A target minimum direct gap among crystals that contain aluminium

Among 11 crystals that contain aluminium, one with a minimum direct gap of 0.6 eV is sought, within 0.1 eV. The minimum direct gap comes from r2SCAN runs in GPAW, one candidate after the other. Before these calculations, each structure was relaxed with LDA. Known mean atomic mass of the candidates:

```json
[
  {"candidate": "NaAlSeS", "structure": "R3m", "mean atomic mass (u)": 40.3},
  {"candidate": "Al2In2As3P", "structure": "Pm", "mean atomic mass (u)": 67.4},
  {"candidate": "AlGaO3", "structure": "R3c", "mean atomic mass (u)": 28.9},
  {"candidate": "Al3Ga5As5P3", "structure": "P3m1", "mean atomic mass (u)": 56.1},
  {"candidate": "Ga3AlAs4", "structure": "Cm", "mean atomic mass (u)": 67.0},
  {"candidate": "NbAlO4", "structure": "Cmmm", "mean atomic mass (u)": 30.6},
  {"candidate": "Al3As2P", "structure": "P3m1", "mean atomic mass (u)": 43.6},
  {"candidate": "LuAlGa2S6", "structure": "R3", "mean atomic mass (u)": 53.4},
  {"candidate": "GaAlN2", "structure": "R3m", "mean atomic mass (u)": 31.2},
  {"candidate": "GaAlSb2", "structure": "P3m1", "mean atomic mass (u)": 85.1},
  {"candidate": "ScAlGa2S6", "structure": "R3", "mean atomic mass (u)": 40.4}
]
```

Earlier results for crystals that contain aluminium suggest that a higher mean atomic mass usually comes with a smaller minimum direct gap. The search uses this.

1. Starting with Al3Ga5As5P3 gives 1.5 eV.
2. The last result is too high. A higher mean atomic mass points to Ga3AlAs4 (67.0 u), which gives 1.3 eV.
3. Too high. Next comes GaAlSb2, with a higher mean atomic mass of 85.1 u. Result: 0.6 eV.

This crystal meets the target of 0.6 eV, and the search ends after three runs.